For AlFeCo2 (Heusler), we look for the strain along [111] under uniaxial stress that brings the density of states near the Fermi level to 0.49 states/eV per atom, allowing a tolerance of 0.01 states/eV per atom. Each run is an HSE06 calculation in the unnamed code. We are restricted here to a fixed set of settings, namely -1.5, -0.75, 0, +0.75 and +1.5 %.

A first run at 0 % gives a value of 0.39 states/eV per atom. The result falls short of the target, and we do not yet know which way to go. So we try +0.75 %, where the value is 0.49 states/eV per atom. That lies close enough to the target of 0.49 states/eV per atom, and the search is complete after two runs.